Debye temperature among crystals of three elements

The task is to find, among 14 crystals of three elements, one with a Debye temperature of 334.8 K, within 10.0 K. Candidates are calculated one by one with SevenNet-l3i5 in SevenNet 0.13.0.

Earlier calculations give the mean nearest-neighbour distance for each candidate. The values are listed below.

<table>
<tr><th>candidate</th><th>mean nearest-neighbour distance (Å)</th></tr>
<tr><td>Mg4AsCl5 (P-62m)</td><td>2.533</td></tr>
<tr><td>CoCu3Pt3 (Imm2)</td><td>2.502</td></tr>
<tr><td>MgSnAs2 (P3m1)</td><td>2.615</td></tr>
<tr><td>Hf3TiC4 (R-3m)</td><td>2.278</td></tr>
<tr><td>HfMnO3 (R3c)</td><td>2.068</td></tr>
<tr><td>MgZn2S3 (P3m1)</td><td>2.372</td></tr>
<tr><td>NbGa2W5 (P-4m2)</td><td>2.589</td></tr>
<tr><td>ZrVN2 (P-3m1)</td><td>2.184</td></tr>
<tr><td>AlIn3O6 (R3)</td><td>2.016</td></tr>
<tr><td>NiRuGe2 (P4/mmm)</td><td>2.574</td></tr>
<tr><td>Nb8Ag2O21 (C2/m)</td><td>2.001</td></tr>
<tr><td>Zn4SiS6 (Cc)</td><td>2.264</td></tr>
<tr><td>ThPtSn (half-Heusler)</td><td>2.954</td></tr>
<tr><td>HfNiO3 (R3c)</td><td>2.046</td></tr>
</table>

We rely on a trend seen in crystals of three elements. There, the Debye temperature is mostly lower when the mean nearest-neighbour distance is larger. The trend applies only to crystals of three elements.

ZrVN2 is calculated first and gives 593.2 K.

Too high. Next comes MgSnAs2, whose mean nearest-neighbour distance is larger at 2.615 Å. Its result is 200.8 K.

A straight line through the two latest results hits the target at a mean nearest-neighbour distance of roughly 2.468 Å. The best match left is CoCu3Pt3 with 2.502 Å. Its value is 224.8 K.

Below target. We move to a smaller mean nearest-neighbour distance and calculate Zn4SiS6, at 2.264 Å. This gives 328.9 K.

Its result lies within the tolerance of the target value, 334.8 K. This crystal is the one sought.